### Mean nearest-neighbour distance of crystals of space group P3m1 that contain sulfur and selection of a candidate

The aim is to identify which of 9 crystals of space group P3m1 that contain sulfur has a mean nearest-neighbour distance of 2.511 Å, within 0.010 Å. The mean nearest-neighbour distance is calculated for one candidate at a time with r2SCAN in VASP.

For guidance, the mean atomic mass of every candidate, known in advance, is tabulated below.

| candidate | mean atomic mass (u) |
|---|---|
| Zn4Hg2SeS5 | 75 |
| TiWSeS | 86 |
| ZnPb3Se2S2 | 114 |
| CaHfS3 | 63 |
| CdZnS2 | 60 |
| Cd4TeS3 | 84 |
| Cd6SeS5 | 76 |
| Mg4TeSeS2 | 46 |
| Hg3TeSeS | 140 |

Earlier results for crystals of space group P3m1 that contain sulfur show that those with a higher mean atomic mass mostly have a larger mean nearest-neighbour distance. This is used to guide the choice of candidates.

A first calculation for CaHfS3 gave a mean nearest-neighbour distance of 2.615 Å. Since the value was above the target, Mg4TeSeS2 was tried next, with a lower mean atomic mass of 46 u. The result was 2.517 Å. This is within the tolerance of the target, so this crystal is the one sought, and the search was ended after two runs.